This search covers 10 crystals of space group P3m1. The goal is a maximum zone-centre phonon frequency without LO shift of 287.4 cm⁻¹, within 10.0 cm⁻¹. Each candidate is calculated in turn with PBE in GPAW.

Below is the mean atomic mass of each candidate, known before the search.

| candidate | mean atomic mass (u) |
|---|---|
| MgSiP2 | 28.6 |
| GaAlAs2 | 61.6 |
| ZnCd3Se4 | 89.8 |
| AlGaInAs3 | 72.7 |
| Ga2AsP | 61.3 |
| AlGa2Sb2As | 80.8 |
| AlBSbAs | 58.6 |
| K2Sn2SbP | 78.1 |
| InCuSe2 | 84.1 |
| ZnCd2S3 | 64.4 |

Earlier results for crystals of space group P3m1 show a trend. Those with a higher mean atomic mass mostly have a lower maximum zone-centre phonon frequency without LO shift. This trend guides the choice of candidates.

The first candidate is AlGa2Sb2As. Its maximum zone-centre phonon frequency without LO shift comes out as 343.2 cm⁻¹.

The value is too high. The next crystal, ZnCd3Se4, has a higher mean atomic mass of 89.8 u. The result is 210.2 cm⁻¹.

From a straight line through the last two results, the mean atomic mass should be about 84.6 u. InCuSe2, with 84.1 u, is the nearest one left. It gives 211.2 cm⁻¹.

Result: none found. The mean atomic mass sought lies between 80.8 u and 84.1 u, judging by the search rule and the data gathered. Every candidate inside that window has already been tried. The best result belongs to AlGa2Sb2As, at 343.2 cm⁻¹.